We want to find the thickness of a film with (100) faces at which Si3GeC2 (I-4m2) has a density of states near the Fermi level of 0.32 states/eV per atom, to within 0.01 states/eV per atom, using PBEsol calculations in VASP. Calculations are available only at the following settings: 4.9, 6.5, 8.1 and 9.8 Å.

The search opens with a run at 6.5 Å, which gives 0.20 states/eV per atom.

Being below the target, this result calls for a second run to find the trend. At 8.1 Å we obtain 0.19 states/eV per atom.

The result moved the wrong way, so the next run lies on the other side, at 4.9 Å, and gives 0.33 states/eV per atom.

This is close enough to 0.32 states/eV per atom to end the search, which took three runs in total.